**Locating, among crystals of space group P4/mmm, a crystal of given elastic constant C12**

Among 11 crystals of space group P4/mmm, I looked for one with an elastic constant C12 of 129.99 GPa within 4.00 GPa, calculating the elastic constant C12 with MACE-MPA-0+D3(BJ) in MACE for one candidate at a time. Earlier calculations provide the mean nearest-neighbour distance for each of the candidates. These values are collected in the table below.

```
candidate  mean nearest-neighbour distance (Å)
K4NiPtH4                                2.0809
CaZrAl2O6                               1.9688
HfAl2SnO6                               1.9839
NaLaHf2O6                               2.1992
KLaSn2O6                                2.1943
BaSrSeO                                 2.9463
Na2TaNbO6                               2.1498
CaHfAl2O6                               1.9681
NaLaTi2O6                               2.0871
LaScAl2O6                               1.9851
KScTi2O6                                2.0604
```

I chose candidates using a trend seen in earlier results for crystals of space group P4/mmm: those with a larger mean nearest-neighbour distance mostly have a lower elastic constant C12. I started the search with K4NiPtH4, whose elastic constant C12 came out as 17.55 GPa. The result lies below the target, which calls for a smaller mean nearest-neighbour distance. I took CaHfAl2O6, at 1.9681 Å, and its calculation gave 129.27 GPa. This matches the target of 129.99 GPa within the tolerance, so the search ended here after two runs.